The task is to find the strain along [100] under uniaxial stress at which the volume per atom of W2TeS3 (Imm2) reaches 19.418 Å³, within 0.010 Å³. This is determined by calculations with PBE+D3(BJ) in VASP. Only the settings -0.5, 0, +0.5 and +1 % can be run.

The first run, at 0 %, gives 19.348 Å³.

So far the value is too low. It is known that stretching a crystal usually gives it more volume. The next setting is therefore +0.5 %, which gives 19.415 Å³.

This meets the target of 19.418 Å³ within the tolerance, and the search stops here.